Target: a minimum direct gap of 1.518 eV ± 0.004 eV for PbTiO3 (cubic perovskite). Parameter varied: pressure. Method: PBEsol, VASP. Only the settings 0, 2.5, 5 and 10 GPa are available for the calculations.

At 2.5 GPa the first result is 1.541 eV. This is too high. As the direction is not yet known, a second run is made at 0 GPa, giving 1.561 eV. Estimate (straight line through the last two runs): about 5.4 GPa. Next run at 5 GPa, nearest available. Result: 1.520 eV. That lies within the tolerance, and no further runs are needed.